We want to find the strain along [010] under uniaxial stress that brings the transverse strain of Ti2V2Si3Ge (Pm) to 0.7 %, give or take 0.1 %, using PET-OMat-S in UPET 0.3.1. Runs can be done at -2, -1, +1 and +2 %, but not at any setting in between or beyond.

At -1 %, the first result is 0.3 %.

The current result is too low. Given that a crystal that is stretched in one direction usually shrinks across it, the setting -2 % is the sensible next step, and it yields 0.7 %.

This lies within the tolerance, and we stop here after two runs.